Which shear strain between [11-20] and [1-100] brings the Fermi velocity of Ti (hcp) to 4.145 ×10⁵ m/s, within 0.010 ×10⁵ m/s? HSE06 calculations in the unnamed plane-wave code are made at several settings to find out. Runs are available only at 0, +1.5, +3 and +4.5 %.

At 0 %, the first result is 4.212 ×10⁵ m/s. The starting setting lay at the limit of the range, and its value exceeded the target. All remaining candidates lay on one side of it. +1.5 % was tried next and gave 4.180 ×10⁵ m/s.

By a straight line through the two latest values, the target lies at about +3.1 %. At +3 %, the nearest setting, the result is 4.115 ×10⁵ m/s. The target of 4.145 ×10⁵ m/s falls between the results of the neighbouring settings +1.5 % and +3 %. No setting lies between them, and neither result is within the tolerance. +3 % gives the closest value, 4.115 ×10⁵ m/s. Linear interpolation estimates the crossing at about +2.3 %.